Target: a volume per atom of 10.70 Å³ ± 0.01 Å³ for AlFeCo2 (Heusler). Runs with LDA in VASP vary the strain along [001] under uniaxial stress until the target is met. Runs are possible only at -3.6, -2.4, -1.2 and 0 %.

The first try uses 0 % and yields 10.77 Å³. The current result is too high. It is known that stretching a crystal usually gives it more volume. This points to -1.2 %, which gives 10.73 Å³. A straight line through the last two runs reaches the target near -2.1 %. The nearest available setting is -2.4 %, which gives 10.70 Å³. The value falls within the tolerance. No further run is needed.